The aim is to locate the biaxial strain in the (0001) plane for which the volume per atom of Zn6CdTe4Se3 (R3m) comes to 27.60 Å³ within 0.06 Å³, using PET-MAD-S 1.6 in UPET 0.3.1. We can run the calculation at 0, +1, +2 and +3 % and at no other setting.

The search begins at +1 %, which gives 27.20 Å³. At this point the result is too low. We know that stretching a crystal usually gives it more volume, so the search moves to +3 %, and that run gives 27.98 Å³.

A straight line through the last two runs reaches the target at about +2.0 %. The nearest available setting is +2 %, which gives 27.59 Å³. This is close enough to the target of 27.60 Å³, and the search ends after three runs.